At which pressure does ZnTe (P6_422) attain an effective electron mass of 0.069 mₑ, to within 0.004 mₑ? This was determined from PBEsol calculations performed with GPAW. Calculations are available only at the following settings: 0, 2, 4, 6 and 8 GPa.

The first run, at 0 GPa, gives 0.056 mₑ. A value below the target at the limiting setting restricted the search to the settings on the opposite side. Accordingly, 2 GPa was chosen for the second run, and it gave 0.067 mₑ. The tolerance is thus satisfied, and the search terminates after two runs.